So, for ZrZnN2 (P3m1), we're looking for the thickness of a film with (11-20) faces where the electron affinity comes out at 2.04 eV, within 0.02 eV. Each run is an r2SCAN calculation in the unnamed code. Before guessing, remember that the setting can only be 4.9, 6.5, 8.2 and 9.8 Å, because those are the runs we are able to do.

Our first run is at 9.8 Å, and it returns 1.94 eV. Look at where we started: an end of the range, and the value was already too low. Only one direction is left, so we go to 6.5 Å, which gives 2.03 eV. Here the result is inside the tolerance, and the search is done after two runs.